At which biaxial strain in its plane does the mean nearest-neighbour distance of ZrHf3Te4Se4 (single layer) reach 2.743 Å, give or take 0.002 Å? Calculations with PBE in GPAW can answer that. The choice is limited to the settings that can actually be calculated, namely -3, -1.5, 0, +1.5 and +3 %.

To begin with, a run at 0 % gives 2.754 Å. With the current value too high, we can use a simple physical fact. Stretching a crystal usually moves its atoms apart. Following this, the search moves to −3 % and obtains 2.732 Å.

The last two runs, joined by a straight line, reach the target at roughly −1.5 %. So the next run is at −1.5 %, the nearest setting available, giving 2.743 Å. That is close enough, and the search ends.